Among 10 crystals of space group I4mm, we seek one with an effective electron mass of 0.716 mₑ ± 0.020 mₑ, computing candidates in turn with r2SCAN using VASP. Previously calculated band gaps of the candidates are given below.

<table>
<tr><th>candidate</th><th>band gap (eV)</th></tr>
<tr><td>Ba4BiPSe</td><td>0.67</td></tr>
<tr><td>HfGeN2O</td><td>0.44</td></tr>
<tr><td>Ba4Zr2HfTiO12</td><td>3.13</td></tr>
<tr><td>BaLaAlO4</td><td>3.16</td></tr>
<tr><td>Sc3AlGaN5</td><td>0.74</td></tr>
<tr><td>SrLaInO4</td><td>3.26</td></tr>
<tr><td>Ba4BiPS</td><td>0.86</td></tr>
<tr><td>YSc7In4N12</td><td>0.77</td></tr>
<tr><td>Cs2SiI5Br</td><td>0.62</td></tr>
<tr><td>Ba4BiPO</td><td>0.90</td></tr>
</table>

For crystals of space group I4mm, earlier results link a larger band gap mostly to a larger effective electron mass. This guides the selection.

For Ba4BiPO, the first candidate, the effective electron mass is 0.257 mₑ. Since the value lies below the target, we turn to BaLaAlO4, whose band gap is larger at 3.16 eV. It gives 0.640 mₑ. The result falls short of the target. Next is SrLaInO4, with a larger band gap of 3.26 eV, which yields 0.727 mₑ. With this result, the crystal matching 0.716 mₑ is found.